Which biaxial strain in the (001) plane gives BiSbO4 (Cmmm) a static permittivity of 21.31, within 0.10, is determined here by calculations with PBEsol in VASP. Runs could be performed at -1.6, -0.8, 0, +0.8 and +1.6 % and at no other settings.

A first calculation at +1.6 % gives 23.51. With the first run placed at the extreme end of the range and its result too high, the search could only move in one direction. 0 % was therefore tried next, giving 21.88. Drawing a straight line through the last two results puts the target near -0.56 %, so the next run is at -0.8 %, the closest setting available. It gives 21.37. That result is within the tolerance, and no further runs were needed.